The target is a volume per atom of 19.65 Å³ for PtSe2 (CdI2 type), within 0.01 Å³, and the setting to find is the strain along [1-100] under uniaxial stress. The runs used PBE+D3(BJ) in VASP. We can only run the calculations at -3, -2, -1 and 0 %.

At 0 %, the first run gives 19.75 Å³.

The value so far is too high. Since stretching a crystal usually gives it more volume, the next run was −1 %, which gave 19.71 Å³.

Still short of the target in the right direction. A run at −2 %, further on, gives 19.67 Å³.

The last step went the right way but not far enough, so the next run is at −3 %, further on. It gives 19.65 Å³.

The result is within the tolerance. The search is finished after four runs.

The table lists every run from the steps above, in order.

```
strain (%)  volume per atom (Å³)
0                          19.75
−1                         19.71
−2                         19.67
−3                         19.65
```